## Bulk modulus across crystals of space group I-4 that contain selenium: a search for a target value

Which of 8 crystals of space group I-4 that contain selenium has a bulk modulus of 43.7 GPa, within 2.0 GPa? We calculate the bulk modulus candidate by candidate with PET-OMat-S+D3(BJ) in UPET 0.3.1. Before the search starts, we list the formation energy of each candidate from earlier calculations.

| candidate | formation energy (eV/atom) |
|---|---|
| Al4SeC2S | -0.53 |
| Cd4TeSeS2 | -0.56 |
| Ga4SeC2S | -0.16 |
| In4SeC2S | 0.15 |
| ZnAlGaSe4 | -0.71 |
| ZnAl2Se4 | -0.80 |
| Mg5Te4Se | -0.89 |
| NaIn2AgSe4 | -0.56 |

Earlier results indicate that, among crystals of space group I-4 that contain selenium, the bulk modulus is mostly higher when the formation energy is higher. We let this guide the search. Candidate one is Mg5Te4Se, which yields 39.2 GPa. To raise the result, we pick ZnAl2Se4, whose formation energy is higher at -0.80 eV/atom. The calculation gives 44.2 GPa. With its value inside the tolerance around the target of 43.7 GPa, this crystal completes the search after two runs.